Which crystal, of 11 crystals of three elements, reaches a Debye temperature of 422.8 K, within 10.0 K? Candidates are calculated singly with SevenNet-0 in SevenNet 0.13.0.

Known mean atomic mass of the candidates:

| candidate | structure | mean atomic mass (u) |
|---|---|---|
| Co2CuRu | C2/m | 70.62 |
| KAsO2 | R-3m | 36.50 |
| Co2NiAg | P4mm | 71.11 |
| TaNb3C4 | Pm-3m | 63.46 |
| NiCu5Sn2 | Pmm2 | 76.73 |
| NbFe6Si6 | P6/mmm | 45.88 |
| Li3AgO3 | P4_2/mnm | 25.24 |
| Mg4ZnO5 | R-3m | 24.26 |
| Nb6CN2 | P312 | 66.38 |
| LiAgO | P4/mmm | 43.60 |
| NdCuO3 | cubic perovskite | 51.16 |

Earlier results for crystals of three elements show that those with a higher mean atomic mass mostly have a lower Debye temperature. This guides the choice of candidate.

The first candidate is Co2CuRu, with a Debye temperature of 277.7 K. The last result is too low. A lower mean atomic mass points to NbFe6Si6 (45.88 u), which gives 434.0 K. By a straight line through the two latest results, the target lies near a mean atomic mass of 47.65 u. NdCuO3, at 51.16 u, is nearest and gives 490.8 K. NdCuO3 goes against the rule of thumb: its result lies further from the target. The mean atomic mass alone does not decide. The search goes on. Since the value is too high, TaNb3C4 is tried next for its higher mean atomic mass of 63.46 u. It gives 566.6 K. Contrary to the guide, TaNb3C4 moves the result away from the target. Other factors besides the mean atomic mass matter here. The search continues. Since the value is too high, Nb6CN2 is tried next for its higher mean atomic mass of 66.38 u. It gives 414.9 K. A match. Search finished after five runs.